At what share of Sr replaced by Ba does the mean nearest-neighbour distance of SrCl2 (fluorite) reach 3.137 Å, within 0.007 Å? Calculations with PET-OMAD-S in UPET 0.3.1 answer this. Each run must use one of the listed settings. These are 0, 25, 50, 75 and 100 %.

Run one is at 25 %. It yields 3.015 Å. The result is too low. One run says nothing about direction. So 50 % is tried. The result is 3.035 Å. That step went the right way, but not far enough. So 75 %, further on, comes next. It gives 3.056 Å. The change helped, but the target is not reached yet. Next is 100 %, further along. It gives 3.138 Å. That is close enough to 3.137 Å. The search stops after four runs.